This page records a search among 13 films that contain antimony for a minimum direct gap of 1.020 eV (tolerance 0.050 eV). Each candidate was calculated individually with PBEsol as implemented in GPAW.

For each candidate, the mean nearest-neighbour distance has already been calculated. These values are collected below.

```
candidate,crystal structure,film,mean nearest-neighbour distance (Å)
AlGa2Sb2As(11-20),P3m1,4.2 Å,2.516
In2SbP(11-20),P3m1,6.6 Å,2.597
In5Sb2As3(110),–,"11 Å, Sb at the surface",2.639
Ga3SbAs2(010),Cc,3.6 Å,2.457
Ga2BiSb(110),–,"9 Å, Sb at the surface",2.682
In3Sb2As(010),Imm2,6.8 Å,2.711
Al2InSbAs2(100),Imm2,4.2 Å,2.472
ZnAlSbTe(11-20),R3m,4.3 Å,2.588
AlGa2SbAs2(100),Pmn2_1,4.1 Å,2.447
Ga5SbAs4(010),Imm2,10.2 Å,2.475
Ga2In2SbAs3(010),Cm,6.3 Å,2.535
Ga4SbAs3(010),Cm,6.1 Å,2.472
AlIn2SbAs2(11-20),P3m1,8.6 Å,2.579
```

Earlier results for films that contain antimony show that those with a larger mean nearest-neighbour distance mostly have a smaller minimum direct gap. This tendency guides the choice of the next candidate.

The value obtained for AlGa2Sb2As(11-20), the starting candidate, is 1.468 eV. The value lies above the target. ZnAlSbTe(11-20), whose mean nearest-neighbour distance is larger at 2.588 Å, is therefore calculated next and gives 1.899 eV. Against the rule of thumb, ZnAlSbTe(11-20) takes the result further from the target. This indicates that the mean nearest-neighbour distance does not account for everything, and the search is continued. To lower the result, a candidate with a larger mean nearest-neighbour distance is needed. In3Sb2As(010), at 2.711 Å, gives 0.666 eV. Linear estimate from the last two results: a mean nearest-neighbour distance of about 2.676 Å. The closest remaining candidate is Ga2BiSb(110), at 2.682 Å. It gives 0.343 eV. The result for Ga2BiSb(110) does not follow the expected trend and moves away from the target. The mean nearest-neighbour distance is therefore only a partial guide, and further candidates are considered. As the result falls short of the target, the search moves to a smaller mean nearest-neighbour distance. The next candidate, In2SbP(11-20) (2.597 Å), yields 1.035 eV. Since the value is within the tolerance, this crystal is identified as the one sought, and no further candidates need to be examined.